# Which pressure gives Na2HgGeO4 (Pmm2) the wanted mean nearest-neighbour distance

This search looks for the pressure at which the mean nearest-neighbour distance of Na2HgGeO4 (Pmm2) comes to 2.077 Å, within 0.001 Å, using PBEsol in VASP. Only the settings 0, 1.5, 3 and 4.5 GPa are available for runs.

The first run, at 0 GPa, gives 2.095 Å.

The current result is too high, and pressure usually brings the atoms closer together. The next run therefore uses 3 GPa and yields 2.081 Å.

A straight line through the last two runs reaches the target at about 3.9 GPa. The nearest available setting is 4.5 GPa, which gives 2.075 Å.

Between 3 GPa and 4.5 GPa there is no further setting, and the target of 2.077 Å sits between their results. Neither is within the tolerance. The search reports 4.5 GPa as the closest, at 2.075 Å, and estimates by a straight line that the target lies near 4.0 GPa.